## A target minimum direct gap sought within crystals that contain zinc

This entry records the search for a crystal, among 14 crystals that contain zinc, with a minimum direct gap of 0.50 eV, within 0.07 eV. The minimum direct gap is calculated with PBE in Quantum ESPRESSO, one candidate at a time.

For each candidate, the volume per atom is available from earlier work and appears in the table below.

| candidate | volume per atom (Å³) |
|---|---|
| ScZnInO4 (R3m) | 12.992 |
| CdZnS2 (P-4m2) | 22.950 |
| CaZn3Se4 (Amm2) | 27.659 |
| ZnCd2Se3 (I-4m2) | 27.473 |
| LiZnAs (half-Heusler) | 17.697 |
| Na2ZnO2 (P2_1/c) | 13.708 |
| Zn3GeO4 (P3m1) | 13.401 |
| ZnCO3 (R-3c) | 9.802 |
| Mg5ZnSe6 (Cmmm) | 20.649 |
| MgZnCd2O4 (P3m1) | 14.552 |
| Zn2Cd2Te2SeS (Pmm2) | 28.594 |
| Zn2CdHgS4 (P-42m) | 23.099 |
| Zn6TeSe4S (P3m1) | 23.896 |
| Zn2GeO4 (I-42m) | 13.655 |

The search is guided by earlier results for crystals that contain zinc: in these, a larger volume per atom is mostly accompanied by a smaller minimum direct gap.

The initial calculation, for CdZnS2, returns 1.34 eV.

Too high, so CaZn3Se4 is tried next, with a larger volume per atom of 27.659 Å³. Its result is 1.28 eV.

With the value too high, Zn2Cd2Te2SeS is chosen next for its larger volume per atom of 28.594 Å³. The calculation returns 0.44 eV.

With this result inside the tolerance, the crystal sought has been found after three runs.